Selection of crystals of three elements by band gap

Starting from 10 crystals of three elements, candidates were calculated one by one with G0W0@PBE in VASP to find one with a band gap of 3.193 eV, within 0.300 eV. All crystal structures came from an earlier relaxation with PBE. Known values of mean atomic mass for the candidates are listed below.

| candidate | mean atomic mass (u) |
|---|---|
| RbClO4 (F-43m) | 31 |
| BaLiBi (P-6m2) | 118 |
| AlGa2N3 (I-4m2) | 35 |
| AlGa3P4 (Amm2) | 45 |
| KBiTe2 (R-3m) | 126 |
| SrClF (P4/nmm) | 47 |
| Al3AsP2 (I-4m2) | 36 |
| ScAlO3 (R3m) | 24 |
| H4NF (P6_3mc) | 6 |
| MgPbO3 (R3c) | 56 |

In earlier results for crystals of three elements, those with a higher mean atomic mass mostly had a smaller band gap, and this trend guided the search.

The search began with AlGa3P4, whose band gap came out as 2.191 eV. Being too low, this pointed to a crystal with a lower mean atomic mass. The choice was AlGa2N3, with 35 u, and it gave 3.567 eV. From the last two results, a straight line pointed to a mean atomic mass of about 38 u. The remaining crystal closest to this was Al3AsP2, with 36 u. Its result was 2.224 eV. The search ended without a match. Based on the results obtained and the rule that guided the search, the wanted crystal was expected to have a mean atomic mass between 35 u and 36 u, but none of the untried candidates fell in that range. The closest result was that of AlGa2N3, at 3.567 eV.